## Finding the biaxial strain in its plane at which MoSeS (single layer) reaches a target minimum direct gap

To find the biaxial strain in its plane that brings the minimum direct gap of MoSeS (single layer) to 1.21 eV (tolerance 0.03 eV), we ran a series of GFN1-xTB calculations in tblite 0.8.0. Only the settings 0, +1.5, +3 and +6 % are accessible in the present set of runs.

We started at +3 %, which gives 1.07 eV.

This is too low. Since one run does not show which direction to take, a second run was made at +1.5 %, giving 1.21 eV. Since this result is within the tolerance, no further runs were needed. In total, the search took two runs.